# Finding a set formation energy among crystals that contain titanium

Task: among 16 crystals that contain titanium, find one with a formation energy of -1.47 eV/atom, within 0.09 eV/atom. Method: SevenNet-0. Program: SevenNet 0.13.0. One candidate per run. Table: mean nearest-neighbour distance for each candidate, from earlier calculations.

```
candidate            mean nearest-neighbour distance (Å)
ZrTiGe2O6 (I4mm)                                    1.97
Ti2MoGe2 (P4/mbm)                                   2.57
TiMoN2 (P-3m1)                                      2.17
TiGeO4 (P2_1/c)                                     1.92
Ti2GaCuO6 (R3)                                      1.92
TiSiSn2O8 (P3m1)                                    1.75
Zr3TiO8 (R-3m)                                      2.15
TiNbFe4 (F-43m)                                     2.52
ZrTiVN3 (P-3m1)                                     2.15
Ti3NbSi8 (Amm2)                                     2.51
Ti4TaCN4 (Imm2)                                     2.12
La2Ti3AuSi4 (P-4m2)                                 2.69
Ti2TaSiC2 (P-6m2)                                   2.23
Ti2TaPd3Si3 (Amm2)                                  2.53
Ti3CoPd2Ge3 (Amm2)                                  2.49
Ca2TiNbO6 (Pmm2)                                    2.05
```

For crystals that contain titanium, earlier results link mean nearest-neighbour distance and formation energy. A larger mean nearest-neighbour distance mostly comes with a higher formation energy. The choice below follows this.

1. First candidate: TiGeO4. Its formation energy comes out at -2.32 eV/atom.
2. This is too low. The next choice is TiMoN2, whose mean nearest-neighbour distance is larger, at 2.17 Å. It gives -1.04 eV/atom.
3. A linear estimate places the target near a mean nearest-neighbour distance of 2.09 Å. The next candidate is Ti4TaCN4 (2.12 Å), the closest of those remaining, with a result of -1.51 eV/atom.

It meets the target of -1.47 eV/atom within the tolerance. The search stops after three runs.